# The mean nearest-neighbour distance of SiC (zinc blende) and the biaxial strain in the (001) plane needed to reach a given value

Using PBE in VASP, we search for the biaxial strain in the (001) plane at which the mean nearest-neighbour distance of SiC (zinc blende) equals 1.8959 Å to within 0.0008 Å. The calculations, however, can be carried out only at -1, -0.5, 0, +0.5 and +1 %, so any answer has to come from among these settings.

Starting at -0.5 %, we obtain 1.8921 Å. So far the result is too low. Physics tells us that stretching a crystal usually moves its atoms apart, and following that hint we move to 0 %, where the value comes out at 1.8963 Å. That falls within the tolerance, so no further runs are needed, and the search is complete after two runs. Between the runs, interpolation puts the point of exactly 1.8959 Å near -0.048 %.